Which share of Zn replaced by Cd brings ZnS (zinc blende) to the set Young's modulus

For ZnS (zinc blende), the share of Zn replaced by Cd is varied until the Young's modulus is 75.31 GPa within 2.00 GPa. Each run is a PET-OMAD-S calculation in UPET 0.3.1. The settings open to us are limited to 0, 25, 50, 75 and 100 %.

At 0 % the result is 87.48 GPa.
Result too high at the extreme setting used first. Only one side is left to try, starting with 25 %: 75.59 GPa.
Target reached within the tolerance after two runs, so no further runs are needed.